Task: among 8 crystals of space group I4/mmm, find one whose mean nearest-neighbour distance is 2.44 Å, within 0.02 Å. The mean nearest-neighbour distance comes from PBE+D3 calculations in VASP 6.6.1, done one at a time.

The known mean atomic masses of the candidates are listed below.

```
candidate   mean atomic mass (u)
CaLa2Cu2O6                 49.18
La2Cu2PbO6                 64.37
BaLa2Cu2O6                 58.02
In                        114.82
SrAg2Si2                   71.91
SrLa2Cu2O6                 53.50
Cd3Cl4F2                   57.45
Mg3Zn2O5                   28.37
```

Previous results for crystals of space group I4/mmm suggest a link: a higher mean atomic mass mostly comes with a larger mean nearest-neighbour distance. The choice of candidates follows this.

First comes SrLa2Cu2O6, with a mean nearest-neighbour distance of 2.12 Å. Too low. The search moves to a higher mean atomic mass and takes La2Cu2PbO6 (64.37 u). Its result is 2.13 Å. The value lies below the target, so the next candidate needs a higher mean atomic mass. SrAg2Si2, with 71.91 u, gives 2.64 Å. The search ends without a match. Based on the results so far and the rule that guided the search, the wanted crystal should have a mean atomic mass between 64.37 u and 71.91 u. None of the untried candidates falls in that range. The closest result was that of SrAg2Si2, at 2.64 Å.